This entry searches for the strain along [0001] under uniaxial stress at which SiGe (P3m1) has a volume per atom of 21.664 Å³, within 0.030 Å³. All runs use PBE in VASP. Runs are available only at -2, -1, 0, +1 and +2 %.

The first run is at 0 %. It gives 21.966 Å³. Current value: too high. It is known that stretching a crystal usually gives it more volume. That points to −2 %, which gives 21.665 Å³. This meets the target of 21.664 Å³. No further runs.